## A worked example: setting the volume per atom of CaMgHN (I4_1md) through the biaxial strain in the (100) plane

We wish to determine the biaxial strain in the (100) plane that brings the volume per atom of CaMgHN (I4_1md) to 13.597 Å³, to within 0.030 Å³. The calculations are made in ABINIT with PBE. Only the settings -1.5, -0.75, 0, +0.75 and +1.5 % are available for the calculations.

A first calculation is made at -0.75 %. The result is 13.427 Å³.

Our result is too low, and we use what is known to decide the next step. As stretching a crystal usually gives it more volume, the appropriate setting is +0.75 %. With it we obtain 13.742 Å³.

A linear estimate from the last two runs places the target near +0.06 %. The closest setting we can use is 0 %, and there the result is 13.586 Å³.

This lies within the tolerance, and we stop the search at this point.